**Matching a required net spin moment per atom across films with (001) faces**

Among 13 films with (001) faces, the crystal with a net spin moment per atom of 2.0 μB, within 0.1 μB, was searched for by calculating candidates individually with PBE in Quantum ESPRESSO 7.5. The table below gives the density of states near the Fermi level of every candidate as known from previous calculations.

```
candidate	crystal structure	film	DOS within 0.2 eV of the Fermi level (states/eV per atom)
Fe2MoB4(001)	Immm	18.9 Å	0.52
Mg2MnB6(001)	C2/m	6.2 Å	0.37
Co5Ru(001)	P2/m	18.6 Å	1.17
Fe4Ni(001)	I4/mmm	21.3 Å	0.99
Fe2Co2Ni(001)	C2/m	5.5 Å	1.41
Cr3Se4(001)	C2/m	11.4 Å	0.40
Ti3Se2O4(001)	–	9 Å, Se at the surface	0.43
MnTe2(001)	Pa-3	13.4 Å	0.62
Fe2SiGe(001)	P2_1	9.2 Å	0.79
CrMoSiGe(001)	P2_1	9.7 Å	0.65
Fe2Ni3(001)	Immm	19.0 Å	0.95
Fe2N(001)	Pbcn	7.1 Å	0.98
Mn3FeB4(001)	–	8 Å, Fe at the surface	0.65
```

In previous work on films with (001) faces, crystals with a higher density of states near the Fermi level were found for the most part to have a larger net spin moment per atom. This observation informed the order in which candidates were examined.

The search started with CrMoSiGe(001), yielding 0.3 μB.

To raise the value, a candidate with a higher density of states near the Fermi level was selected. Fe2Co2Ni(001), with 1.41 states/eV per atom, gave 2.0 μB.

This crystal thus satisfies the target of 2.0 μB and concludes the search.